### Biaxial strain in the (001) plane needed to reach a target band gap in Ba2TiSnO6 (P4/mmm)

Using PBEsol in Quantum ESPRESSO, we determine at which biaxial strain in the (001) plane the band gap of Ba2TiSnO6 (P4/mmm) comes to 1.87 eV, within 0.01 eV. Keep in mind that runs exist only for 0, +1, +2 and +3 %, so the answer must be one of these settings.

The search starts at +2 %, and the value there is 1.78 eV. That lies too low. To learn which way the value moves, a second run is made at +3 %. It gives 1.72 eV. The direction was wrong. A run on the opposite side, at +1 %, gives 1.84 eV. Going on in the same direction, the next calculation is at 0 %. It gives 1.87 eV. At 0 % the result, 1.87 eV, lies close enough to 1.87 eV, and the search ends after four runs.